### A crystal with a set density among crystals that contain tantalum

Which of 10 crystals that contain tantalum has a density of 6.4 g/cm³, within 0.2 g/cm³? The density is calculated with PBEsol in VASP, one candidate at a time.

Known mean atomic masses of the candidates:

```
candidate	mean atomic mass (u)
Ta3Nb2Si5 (Immm)	86.9
La5YTa2O14 (C2/m)	62.2
Ti2TaVMo2 (Imm2)	86.6
TaNbV2P4 (Cm)	62.5
Ta3NbAl12 (Im-3m)	60.0
TiTaC (P3m1)	80.3
HfTi2TaN4 (I-4m2)	63.9
Hf2TaCN2 (Pm)	96.3
ZrHf2TaSi4 (Pmm2)	92.7
YTaZnRe (F-43m)	130.4
```

For crystals that contain tantalum, earlier results show mean atomic mass and density mostly rising together. A higher mean atomic mass therefore points to a higher density.

1. The first candidate is ZrHf2TaSi4, with a density of 9.1 g/cm³.
2. Since the result lies above the target, HfTi2TaN4 comes next, with a lower mean atomic mass of 63.9 u. Its value is 10.4 g/cm³.
3. The result for HfTi2TaN4 moved away from the target, against the rule of thumb, so the mean atomic mass is not all that counts. The search goes on. A lower mean atomic mass should lower the result, so Ta3NbAl12 (60.0 u) follows and gives 6.4 g/cm³.

This crystal fits the target, and no further candidates are needed.